We are looking among 11 crystals with the half-Heusler structure that contain oxygen for one with a band gap of 3.652 eV, to within 0.100 eV. Each candidate is calculated separately with HSE06 in VASP. The atomic positions and cell shapes used here were obtained earlier with PBE.

The table below lists the mean atomic mass of each candidate, which is already known.

| candidate | mean atomic mass (u) |
|---|---|
| CeSO | 63 |
| InAgO | 80 |
| AgAuO | 107 |
| ZrSO | 46 |
| KCuO | 40 |
| HfSO | 76 |
| TiSO | 32 |
| KLiO | 21 |
| NaAgO | 49 |
| KAgO | 54 |
| KNaO | 26 |

To pick candidates we lean on earlier results for crystals with the half-Heusler structure that contain oxygen: those with a higher mean atomic mass mostly have a smaller band gap. Our first calculation is for KNaO: 2.983 eV. Below target, so we go to KLiO, whose mean atomic mass is lower at 21 u. Result: 3.651 eV. The result lies within the tolerance, so this crystal is the one we wanted.